Selecting a crystal from crystals of space group P-6m2 by its minimum direct gap

In this protocol the minimum direct gap of 9 crystals of space group P-6m2 is calculated one crystal after the other with WC in GPAW 26.7.0 until one of them reaches 1.95 eV within 0.07 eV. The crystal structures were taken from an earlier relaxation with r2SCAN. The candidates are listed below together with their mean atomic mass, which is known beforehand.

```
candidate	mean atomic mass (u)
Sc2CuAgO4	40.7
Ba2TlPCl2	96.8
YGaIn2O6	48.4
Ba2Na2CS	60.8
Ga2CuAgO4	46.9
AlGaIn2O6	42.2
Y2CuAgO4	51.7
LuSc2AlO6	38.8
Ba2Li2CS	55.4
```

Among crystals of space group P-6m2, a higher mean atomic mass has in earlier results mostly gone together with a smaller minimum direct gap. The search uses this to decide which candidate to try.

We begin with Ga2CuAgO4, and the calculation gives 1.09 eV. To raise the value toward the target, a crystal with a lower mean atomic mass is chosen next: LuSc2AlO6, at 38.8 u, which gives 3.58 eV. By a straight line through the last two results, the target lies near a mean atomic mass of 44.1 u. AlGaIn2O6 comes closest among the rest (42.2 u) and gives 2.14 eV. The search ends here without a match. Judging from the results so far and the rule that guided the selection, the sought crystal should have a mean atomic mass between 42.2 u and 46.9 u, yet none of the untried candidates falls within that interval. The closest result was that of AlGaIn2O6, with 2.14 eV.